**Adjustment of biaxial strain in the (0001) plane toward a set volume per atom for TiSi3C4 (P3m1)**

At which biaxial strain in the (0001) plane does the volume per atom of TiSi3C4 (P3m1) come to 11.35 Å³, within 0.03 Å³? This was answered with PBE calculations in VASP. Runs were possible only at -0.8, 0, +0.8 and +1.6 %.

A first calculation at 0 % returned 11.14 Å³.

The last value came out too low. As stretching a crystal usually gives it more volume, the appropriate side was clear, and +1.6 % produced 11.44 Å³.

A straight line through the two latest runs gave about +1.12 % for the target, so the next run was at +0.8 %, the closest available. It gave 11.29 Å³.

No available setting satisfied the tolerance. The two neighbouring runs, +0.8 % and +1.6 %, enclosed 11.35 Å³ between them. The nearer result belonged to +0.8 % (11.29 Å³), and linear interpolation indicated about +1.12 %.